Calculations with Stillinger-Weber (LAMMPS) are used to find the pressure that brings the density of ZnCd4HgS6 (Cm) to 5.47 g/cm³, within 0.02 g/cm³. Calculations are available only at the following settings: 0, 1, 2, 3 and 4 GPa.

At 0 GPa, the initial calculation yields 5.24 g/cm³. The result so far is too low. Given that pressure raises the density, 1 GPa is chosen next and yields 5.32 g/cm³.

From a straight line through the last two runs, the target lies at about 2.9 GPa. The run at 3 GPa, the closest available setting, gives 5.47 g/cm³. This meets the target of 5.47 g/cm³ within tolerance, and the search stops.